At which share of Tl replaced by In does CsTlI2 (P-3m1) reach a band gap of 3.212 eV, within 0.030 eV? We answer that by running HSE06@PBE calculations in GPAW. For the structures, we started from ones relaxed with PBE. We can only run it at 0, 25, 50, 75 and 100 %, so those are the settings to pick from.

Starting at 0 %, we get 3.573 eV. Here the first run already used the outermost setting and landed too high. With only one side left to try, we take 50 %, and the result is 3.138 eV. The target lies between the results at 0 % and 50 %, so we try 25 %, which sits between them. It gives 3.206 eV. That lands inside the tolerance around the target of 3.212 eV, so we stop.